Among 9 crystals of the WC type, the aim is to find one with a bulk modulus of 87.56 GPa, within 7.00 GPa, by calculating the bulk modulus with PET-MAD-S 1.6 in UPET 0.3.1 for one candidate after another. Values of the volume per atom for all candidates are available from earlier calculations and appear below.

```
candidate  volume per atom (Å³)
AlAg                      16.55
TaC                       11.55
ZrTe                      24.39
MoP                       14.42
NbP                       15.97
MoN                       10.10
AuRu                      15.40
SrLa                      42.57
LuMg                      26.10
```

Among crystals of the WC type, a larger volume per atom has mostly gone with a lower bulk modulus in earlier results, and this guides the search. Calculated first, MoP gives 196.15 GPa. With the result above the target, LuMg is chosen for its larger volume per atom of 26.10 Å³. It gives 41.09 GPa. Linear estimation from the last two results suggests a volume per atom of about 22.60 Å³. Nearest among those left is ZrTe, with 24.39 Å³, which gives 91.10 GPa. The crystal thus meets the target within the tolerance, and the search ended.